The target is a strain normal to the plane of 2.50 % ± 0.20 % for ZrSnPb2O6 (Amm2). The biaxial strain in the (001) plane is varied and each setting is evaluated with PBEsol in VASP 6.6.1. Calculations are available only at the following settings: -2, -1, +1 and +2 %.

Starting at +2 %, the calculation returns -1.46 %. It is known that a crystal that is stretched in a plane usually gets thinner across it. As the value so far is too low, the search moves to +1 %, which gives -0.80 %. Proceeding in the same direction to -2 % gives 2.40 %. The target of 2.50 % is thus reached within tolerance after three runs.